### Finding the biaxial strain in the (0001) plane that gives Ba2LaIrO6 (R-3) a chosen mean nearest-neighbour distance

The task is to find the biaxial strain in the (0001) plane at which Ba2LaIrO6 (R-3) has a mean nearest-neighbour distance of 2.216 Å, to within 0.002 Å. The calculations use PBE in Quantum ESPRESSO. Only the following settings are available for runs: -2.4, -1.2, 0, +1.2 and +2.4 %.

At 0 %, the starting point, the result is 2.193 Å. Because stretching a crystal usually moves its atoms apart, a result that is too low points toward +2.4 %. Running at +2.4 %, we obtain 2.217 Å. That is within the tolerance, and the search is complete.